Pressure required for a target mean nearest-neighbour distance in BaZrO3 (cubic perovskite)

For BaZrO3 (cubic perovskite), runs with PBE in SIESTA were used to locate the pressure that gives a mean nearest-neighbour distance of 2.2396 Å ± 0.0030 Å. Results exist for the settings 0, 3, 6 and 12 GPa only. Intermediate settings were not computed.

A first calculation at 0 GPa gives 2.2929 Å. As pressure usually brings the atoms closer together, and the value obtained so far was too high, the search continued with 6 GPa. The result was 2.2644 Å. A linear estimate from the last two results places the target near 11.2 GPa. The closest setting, 12 GPa, gives 2.2401 Å. With 2.2401 Å at 12 GPa, the target of 2.2396 Å is met. In total, three runs were required.

A complete list of the runs described above follows, arranged in the order of execution.

| pressure (GPa) | mean nearest-neighbour distance (Å) |
|---|---|
| 0 | 2.2929 |
| 6 | 2.2644 |
| 12 | 2.2401 |